The aim of this numerical experiment is to find, among 9 crystals that contain magnesium, one whose minimum direct gap is 3.12 eV within 0.06 eV. The minimum direct gap is calculated with revTPSS in VASP, one candidate at a time. The geometries entering the calculations had been obtained earlier by relaxation with r2SCAN.

The table below gives the known mean atomic mass of all candidates.

\begin{tabular}{lr}
\hline
candidate & mean atomic mass (u) \\
\hline
MgCdSeS (Pmm2) & 62 \\
SrMgSe2 (P4/mmm) & 67 \\
Mg3SiGe2N6 (C2/m) & 28 \\
Mg4Se3S (P-6m2) & 46 \\
Mg3Zn5S8 (Pm) & 41 \\
Mg2Cd4Se3S3 (P3m1) & 69 \\
MgCd2Te2Se (P3m1) & 97 \\
Mg4As2Se (P-6m2) & 47 \\
MgZn3O4 (Cmmm) & 36 \\
\hline
\end{tabular}

The choice of candidate follows a trend seen in earlier results for crystals that contain magnesium: where the mean atomic mass is higher, the minimum direct gap is mostly smaller.

1. As the first candidate we take MgZn3O4. Its minimum direct gap comes out at 1.29 eV.
2. Because the last result is too low, we move to Mg3SiGe2N6, whose mean atomic mass of 28 u is lower. The calculation yields 3.10 eV.

The crystal therefore matches the target within the tolerance and is the one the search was looking for.